Among 10 crystals of space group Pmm2, I wanted one with a minimum direct gap of 1.056 eV, to within 0.200 eV. The minimum direct gap was calculated with mBJ in VASP for one candidate at a time. I used structures that had already been relaxed with PBEsol.

The table below lists the mean atomic mass of each candidate, which was already known.

```json
[
  {"candidate": "CaMgAsI", "mean atomic mass (u)": 67},
  {"candidate": "AlGaSbAs", "mean atomic mass (u)": 73},
  {"candidate": "In4SbAs2P", "mean atomic mass (u)": 95},
  {"candidate": "GaInSbAs", "mean atomic mass (u)": 95},
  {"candidate": "Ta2O5", "mean atomic mass (u)": 63},
  {"candidate": "Sc2AlInN4", "mean atomic mass (u)": 36},
  {"candidate": "GaTlAsP", "mean atomic mass (u)": 95},
  {"candidate": "Al3InAs2P2", "mean atomic mass (u)": 51},
  {"candidate": "Mg3ZnO4", "mean atomic mass (u)": 25},
  {"candidate": "SrMgZrHfO6", "mean atomic mass (u)": 48}
]
```

The choice follows a trend seen earlier among crystals of space group Pmm2, where a higher mean atomic mass mostly goes with a smaller minimum direct gap. First candidate: Sc2AlInN4, with 2.425 eV. Above the target, so I went to a higher mean atomic mass. SrMgZrHfO6 (48 u) gives 4.710 eV. The result for SrMgZrHfO6 moved away from the target, against the rule of thumb, so mean atomic mass is not all that counts. I continued the search. Since the result is above the target, I picked In4SbAs2P, with a higher mean atomic mass of 95 u. Its result is 0.404 eV. To bring the value up I chose AlGaSbAs, with a lower mean atomic mass (73 u). It gives 1.058 eV. That matches the target of 1.056 eV within the tolerance, so this crystal is the one, found after four runs.